Selection of crystals that contain silver by density

Among 13 crystals that contain silver, one with a density of 8.212 g/cm³, within 0.200 g/cm³, was sought. Candidates were calculated one after another with MACE-MPA-0, using MACE. The candidates are listed below with their known mean atomic mass.

```json
[
  {"candidate": "NiAgPt2Si4 (Pm)", "mean atomic mass (u)": 83.63},
  {"candidate": "BeAg2PbSe4 (I-4)", "mean atomic mass (u)": 93.48},
  {"candidate": "AgGeB4 (Pmmm)", "mean atomic mass (u)": 37.29},
  {"candidate": "Rb3Cr2AgO8 (P-3m1)", "mean atomic mass (u)": 42.59},
  {"candidate": "Ba2NaCu2AgO4 (P-1)", "mean atomic mass (u)": 59.66},
  {"candidate": "Ag5PS4Cl2 (Amm2)", "mean atomic mass (u)": 64.12},
  {"candidate": "InNi2Ag (P4/mmm)", "mean atomic mass (u)": 85.02},
  {"candidate": "BaAg2SnS4 (I222)", "mean atomic mass (u)": 75.00},
  {"candidate": "LiAgO (P4/mmm)", "mean atomic mass (u)": 43.60},
  {"candidate": "Zr5HfAgAu2 (Fmm2)", "mean atomic mass (u)": 126.27},
  {"candidate": "In2AgAuO4 (P-6m2)", "mean atomic mass (u)": 74.81},
  {"candidate": "Sc2AgSn (F-43m)", "mean atomic mass (u)": 79.12},
  {"candidate": "Mg4Ag3Au (Im-3m)", "mean atomic mass (u)": 77.22}
]
```

Among crystals that contain silver, a higher mean atomic mass had mostly gone with a higher density in earlier results. The choice was guided by this.

1. The calculation for Rb3Cr2AgO8, the starting candidate, gave 3.780 g/cm³.
2. The value lay below the target, so InNi2Ag, with a higher mean atomic mass (85.02 u), followed. It gave 9.552 g/cm³.
3. From the last two results, a straight line gave a mean atomic mass of about 75.17 u for the target. BaAg2SnS4, at 75.00 u, was the nearest remaining crystal and gave 4.789 g/cm³.
4. Drawing a straight line through the previous two results pointed to a mean atomic mass of about 82.20 u. Among those left, NiAgPt2Si4 (83.63 u) was closest. Its result was 9.314 g/cm³.
5. The straight line through the last two points reached the target at a mean atomic mass near 81.53 u. The next candidate was therefore Sc2AgSn, whose mean atomic mass is 79.12 u. It gave 5.969 g/cm³.

The search stopped at this point. Its guiding rule, applied to the results obtained so far, pointed to a mean atomic mass between 79.12 u and 83.63 u. No untried candidate had a mean atomic mass in that interval. The nearest value found was 9.314 g/cm³, for NiAgPt2Si4.